**Finding the biaxial strain in the (110) plane at which Ga2CdSe4 (I-4) reaches a target mean nearest-neighbour distance**

This section determines which biaxial strain in the (110) plane brings the mean nearest-neighbour distance of Ga2CdSe4 (I-4) to 2.4617 Å within 0.0005 Å, using r2SCAN in VASP. Calculations are available only at -0.75, 0, +0.75 and +1.5 %.

The first run, at 0 %, gives 2.4559 Å.

It is known that stretching a crystal usually moves its atoms apart. Given a result that is too low, the search continued with +1.5 %, which gave 2.4614 Å.

This lies within the tolerance, and the search ends after two runs.